# Matching a wanted substitution energy among silver-doped crystals

The task: find among 16 silver-doped crystals one whose substitution energy is 3.372 eV, within 0.100 eV. I worked through the candidates one at a time with PBE in VASP. Here is the distance to the site's neighbours of each candidate, as found in earlier calculations.

| candidate | crystal structure | defect | mean distance to neighbours (Å) |
|---|---|---|---|
| Li3FeN2 | Ibam | Ag-doped, cell of 24 atoms | 2.4076 |
| Mg2ZnS3 | Immm | Ag-doped, cell of 30 atoms | 2.6770 |
| NaAu2 | cubic Laves | Ag-doped, cell of 24 atoms | 2.8009 |
| LuInCu2 | Heusler | Ag-doped, cell of 32 atoms | 2.8159 |
| InPt5P | P4/mmm | Ag-doped, cell of 28 atoms | 2.8751 |
| PdPt3Si4 | Pm | Ag-doped, cell of 32 atoms | 2.7353 |
| ZnGeO3 | R-3 | Ag-doped, cell of 40 atoms | 2.1818 |
| LiBC | P6_3/mmc | Ag-doped, cell of 54 atoms | 2.4763 |
| ZrCd2 | cubic Laves | Ag-doped, cell of 24 atoms | 2.7944 |
| Pb5Te4Se | Fmmm | Ag-doped, cell of 30 atoms | 3.1499 |
| PdPtSi | half-Heusler | Ag-doped, cell of 24 atoms | 2.5476 |
| Mg4ZnO5 | R-3m | Ag-doped, cell of 40 atoms | 2.2682 |
| Cu | fcc | Ag-doped, cell of 27 atoms | 2.6271 |
| SrTi2PbO6 | I4mm | Ag-doped, cell of 40 atoms | 2.6501 |
| Hg2TeSe | R3m | Ag-doped, cell of 28 atoms | 2.7154 |
| MnSe | NiAs type | Ag-doped, cell of 36 atoms | 2.7798 |

Among silver-doped crystals, earlier results suggest that a larger distance to the site's neighbours mostly goes with a lower substitution energy. That gave me a way to choose. The first candidate is Ag-doped MnSe, and its substitution energy comes out as 0.970 eV. The result is below the target, so I picked Ag-doped Li3FeN2, whose distance to the site's neighbours is smaller at 2.4076 Å. It gives 3.340 eV. This is the crystal I was looking for, and the search ends after two runs.